## Screening crystals of space group Amm2 for a target density

Target: a density of 15.74 g/cm³, within 0.30 g/cm³, among 11 crystals of space group Amm2. Calculations run one candidate at a time, with PBE in SIESTA 5.4.2. The table gives the mean atomic mass of each candidate, known in advance.

```
candidate	mean atomic mass (u)
Ta2SN	101.99
TiTaSi4	56.86
RuW	142.45
Al4SbAsP2	45.82
Sr4InAuN2	86.29
Au4SiPbP4	114.71
Sr2ZrTiO6	41.03
Al4AsN3	28.11
CuAuO4	54.09
BaCu2PbO4	66.95
Cu5AuSn2	94.02
```

The choice follows earlier results for crystals of space group Amm2: those with a higher mean atomic mass mostly have a higher density as well.

A first calculation for Sr4InAuN2 gives 5.65 g/cm³. That is below the target, so the next candidate should have a higher mean atomic mass: Au4SiPbP4, whose mean atomic mass is 114.71 u. It gives 9.08 g/cm³. Since the value is too low, RuW is tried next for its higher mean atomic mass of 142.45 u. It gives 15.66 g/cm³. This is the crystal sought, and the search ends.